This workflow looks for the biaxial strain in the (001) plane that brings the density of Si3Ge2Sn (Imm2) to 3.988 g/cm³, allowing a deviation of 0.005 g/cm³, and answers the question with PBE calculations in CP2K 2026.2. Runs are possible only at the following settings: -1, -0.5, 0, +0.5 and +1 %.

The search begins at 0 %, where the calculation gives 4.038 g/cm³. The value obtained so far is too high. Because stretching a crystal usually lowers its density, the search moves to +0.5 %, which gives 4.013 g/cm³. A straight line through the last two runs reaches the target at about +1.00 %. The nearest available setting is +1 %, which gives 3.989 g/cm³. This meets the target within the allowed tolerance, and the search ends with three runs in total.